We look for the pressure at which CrI3 (BiI3 type) has a band gap of 0.74 eV, within 0.02 eV. All runs use PBE+D3(BJ) in the unnamed plane-wave code. At present, runs can be done only at 0, 0.3, 0.7, 1.5, 3, 5 and 7.5 GPa.

We start at 1.5 GPa and obtain 1.00 eV. The value is too high, but a single run cannot tell which way to move. At 0.7 GPa we get 1.04 eV. A straight line through the last two runs reaches the target at about 6.70 GPa. The nearest available setting, 7.5 GPa, gives 0.63 eV. The last two runs, joined by a straight line, point to about 5.68 GPa. The nearest setting available is 5 GPa, which gives 0.75 eV. The result meets the target of 0.74 eV within tolerance, and the search is complete.